The aim is the biaxial strain in the (001) plane that brings the minimum direct gap of WMoSe2S2 (Pm) to 1.126 eV within 0.006 eV. The calculations use PBE+D3(BJ) in VASP. Calculations are available only at -1.5, -1, -0.5 and 0 %.

At 0 %, the first calculation yields 1.170 eV. At the extreme setting the first result was too high, which leaves settings on one side only. The next run, at -0.5 %, gave 1.143 eV. From the last two runs, a linear estimate puts the target at about -0.81 %. The closest available setting is -1 %, which gives 1.112 eV. Although 1.126 eV falls between the results for the adjacent settings -1 % and -0.5 %, neither lies within the tolerance. The closest result is 1.112 eV, from -1 %. A linear estimate between the two places the target at about -0.77 %.